Finding the biaxial strain in the (001) plane that gives Zn4HgTeSe4 (Imm2) a chosen in-plane stress

For Zn4HgTeSe4 (Imm2), which biaxial strain in the (001) plane gives an in-plane stress of −1.480 GPa, within 0.200 GPa? We answer this with calculations in UPET, using PET-OMAD-S. Only the settings -2.4, -1.2, +1.2 and +2.4 % are available for calculation.

At +1.2 %, the starting point, the result is 0.738 GPa. So far the result is too high. Given that more stretching needs more tensile stress, the setting on the side indicated is −2.4 %, and it yields −1.588 GPa. This is within the tolerance of the target, and the search is complete.